We seek the pressure at which HfTi2NbSi4 (Pmmm) has a mean nearest-neighbour distance of 2.5848 Å. A deviation of 0.0010 Å is accepted. The mean nearest-neighbour distance is calculated with PBE, using the unnamed plane-wave code. Only the settings 0, 2, 4 and 6 GPa can be computed. Values between them are not available.

The search starts at 0 GPa, which gives 2.6078 Å.

So far the result is too high. It is known that pressure usually brings the atoms closer together. The search therefore moves to 4 GPa. The value there is 2.5916 Å.

The last two runs define a straight line. It meets the target at roughly 5.7 GPa. The closest setting available is 6 GPa, with a result of 2.5843 Å.

The target of 2.5848 Å is thus met. The search required three runs.